The search concerns BP (wurtzite) and asks which share of P replaced by As brings its density to 4.71 g/cm³, within 0.10 g/cm³. The answer is obtained from r2SCAN calculations in the unnamed code. Calculations are available only at 0, 25, 50, 75 and 100 %.

Initially, a run is made at 25 %. It returns 3.61 g/cm³. This is below the target. As a single run does not show which direction to take, a second run is made at 75 %. It gives 4.72 g/cm³. This is within the tolerance of the target, and the search ends here. By interpolation between the runs, the exact target of 4.71 g/cm³ would correspond to about 74.5 %.